Control of the share of Na replaced by Rb to set the lattice parameter a of NaBr (rock salt)

At which share of Na replaced by Rb does NaBr (rock salt) attain a lattice parameter a of 6.6915 Å (tolerance 0.0500 Å)? This is addressed with PET-OMAD-S calculations performed in UPET. Calculations are available only at the following settings: 0, 25, 50, 75 and 100 %.

The first run, at 50 %, gives 6.5045 Å. Since the value is too low and its dependence on the setting is unknown, a second point at 75 % is calculated: 6.6904 Å. As this is within tolerance of the target value, no further runs are needed.